## Locating the strain along [100] under uniaxial stress at which NbW7 (P-4m2) reaches a target volume per atom

Search over strain along [100] under uniaxial stress for NbW7 (P-4m2). Goal: volume per atom 16.816 Å³ ± 0.010 Å³. Each run uses PET-OMat-S in UPET. Runs are available only at -0.8, 0, +0.8 and +1.6 %.

The first run, at -0.8 %, gives 16.605 Å³. Current result: too low. Because stretching a crystal usually gives it more volume, the search moves to 0 %. Result: 16.675 Å³.

By a linear estimate the target lies at about +1.61 %. The next run is at the nearest available setting, +1.6 %: 16.821 Å³. The target was 16.816 Å³. This result is within tolerance, and the search stops here.